Among 14 crystals of four elements, a crystal is sought whose elastic constant C44 is 225.79 GPa, to within 4.00 GPa. For this purpose the elastic constant C44 is calculated candidate by candidate with PET-MAD-S 1.6+D3(BJ) using UPET 0.3.1. From earlier calculations, the mean nearest-neighbour distance is known for each of the candidates. The table below gives these values.

```
candidate	structure	mean nearest-neighbour distance (Å)
GaIn2As2N	I-4m2	2.332
ScGaInN3	P3m1	2.196
Cd3Hg2SeS4	I-4m2	2.553
Al4Te2SeS	P3m1	2.516
GaInTeSe	P3m1	2.633
AlGaInN3	P3m1	1.942
In4SbAsP2	P-4m2	2.604
Cu2HgSiS4	I-42m	2.229
Li2AgPSe4	I-42m	2.337
In8Te2Se5S	P3m1	2.679
Zn2Hg2SeS3	R3m	2.426
ZnAlPS	R3m	2.308
AgBiPCl	R3m	2.729
Si4GePbN8	F-43m	1.890
```

For crystals of four elements, a larger mean nearest-neighbour distance has mostly been found to go with a lower elastic constant C44 in earlier results, and the choice of the next candidate is guided accordingly.

The first candidate is GaInTeSe, for which an elastic constant C44 of 10.01 GPa is obtained. This result is too low, so a crystal with a smaller mean nearest-neighbour distance is taken next: AlGaInN3, with a mean nearest-neighbour distance of 1.942 Å. It gives 70.30 GPa. To raise the result, a crystal with a smaller mean nearest-neighbour distance is required, and Si4GePbN8, with 1.890 Å, is selected. It gives 226.21 GPa. With this, the crystal that was sought has been found.